Which strain along [1-100] under uniaxial stress gives W3MoSe6S2 (P3m1) a volume per atom of 19.06 Å³? A deviation of up to 0.02 Å³ is accepted. The volume per atom is calculated with PBE+D3(BJ) in VASP. Calculations can be done for -3, -2, -1 and 0 % and for no other setting.

The first setting tried is 0 %. It yields 19.18 Å³. Current value: too high. Because stretching a crystal usually gives it more volume, we move to -2 %. Result: 18.93 Å³.

The linear estimate from the last two runs is about -1.0 %. We take -1 %, the nearest available, and obtain 19.06 Å³. This is within the tolerance. The search ends.